This search looked among 12 crystals of space group I4_1/amd that contain oxygen for one with a shear modulus of 48.14 GPa, within 3.00 GPa, calculating one candidate after another with MACE-MPA-0 in MACE.

Earlier calculations had already given the mean nearest-neighbour distance of every candidate. These values are listed below.

| candidate | mean nearest-neighbour distance (Å) |
|---|---|
| TaBO4 | 1.575 |
| TiO2 | 1.958 |
| TaAlO4 | 1.798 |
| LaAsO4 | 1.850 |
| TiCO4 | 1.507 |
| ThSiO4 | 1.779 |
| HfSiO4 | 1.721 |
| YSbO4 | 1.971 |
| CaZnO2 | 2.109 |
| ZrO2 | 2.107 |
| NaLaO2 | 2.437 |
| HfO2 | 2.072 |

The choice was guided by earlier results for crystals of space group I4_1/amd that contain oxygen, in which a larger mean nearest-neighbour distance mostly went with a lower shear modulus.

The calculation for TiCO4, taken first, gave 106.14 GPa.

The value was above the target. A larger mean nearest-neighbour distance was needed, and TiO2, at 1.958 Å, gave 55.70 GPa.

By a straight line through the last two points, the target lay at a mean nearest-neighbour distance of about 2.026 Å. Among the remaining candidates HfO2 was nearest (2.072 Å) and gave 45.59 GPa.

This crystal met the target within the tolerance, so the search ended here.